Which of 13 crystals that contain chlorine has an effective hole mass of 0.40 mₑ, within 0.10 mₑ? The effective hole mass is calculated with r2SCAN+D3(BJ) in the unnamed code, one candidate at a time. Listed below is the minimum direct gap for each candidate, taken from earlier calculations.

| candidate | structure | minimum direct gap (eV) |
|---|---|---|
| CdCl2 | P-4m2 | 3.496 |
| H2C9S2N2Cl2 | P-1 | 1.419 |
| AlCl3 | C2/m | 5.923 |
| Cu2WP2Cl2 | Fmm2 | 0.998 |
| MgCl2 | CdI2 type | 6.422 |
| BiTeCl | P6_3mc | 1.557 |
| LiCuCl2 | R-3m | 2.846 |
| BiCl | C2/m | 0.835 |
| CaCl2O4 | Ccce | 3.009 |
| KNa2Cl3 | Immm | 5.811 |
| BeCl2 | Ibam | 7.332 |
| HgH4C3NCl2 | P-1 | 3.053 |
| GaTeCl | Pnnm | 2.723 |

For crystals that contain chlorine, a larger minimum direct gap has mostly gone with a larger effective hole mass in earlier results. The choice is guided by that. For CdCl2, the first candidate, the effective hole mass is 1.07 mₑ. That is too high, so a crystal with a smaller minimum direct gap is next: BiTeCl, whose minimum direct gap is 1.557 eV. It gives 0.82 mₑ. Since the result exceeds the target, BiCl follows, with a smaller minimum direct gap of 0.835 eV, and yields 0.33 mₑ. This crystal is the one sought, matching 0.40 mₑ. The search ends after three runs.